## BaTiO3 (cubic perovskite): volume per atom against isotropic strain

Aim: find the isotropic strain at which BaTiO3 (cubic perovskite) has a volume per atom of 13.06 Å³, within 0.06 Å³, using LDA in the unnamed code. Settings are limited to 0, +0.6, +1.2, +2.4 and +3 %.

Starting at 0 % gives 12.18 Å³.

Because a stretched lattice has more volume per atom, a value that is too low points to +1.2 % as the next setting. It gives 12.63 Å³.

A straight line through the two latest runs hits the target at about +2.35 %. At +2.4 %, the nearest available setting, the result is 13.08 Å³.

The target, 13.06 Å³, is reached within tolerance, so the search ends here after three runs.